# The volume per atom of HfTiO4 (P2_1/m) as a function of pressure

Our task is to find the pressure that brings the volume per atom of HfTiO4 (P2_1/m) to 10.539 Å³, within 0.020 Å³. Each trial is a calculation with PET-MAD-S 1.6+D3(BJ), run in UPET 0.3.1. Not every setting can be computed. The runs are limited to 0, 1.5, 3 and 6 GPa.

At 0 GPa, the starting point, the value comes out as 10.642 Å³. Here the result is too high. Since pressure lowers the volume per atom, we can tell where to look rather than guess. The next run uses 3 GPa, and it yields 10.458 Å³. A straight line through the last two runs reaches the target at about 1.7 GPa. The nearest available setting is 1.5 GPa, which gives 10.547 Å³. This is within the tolerance of the target, so the search ends after three runs.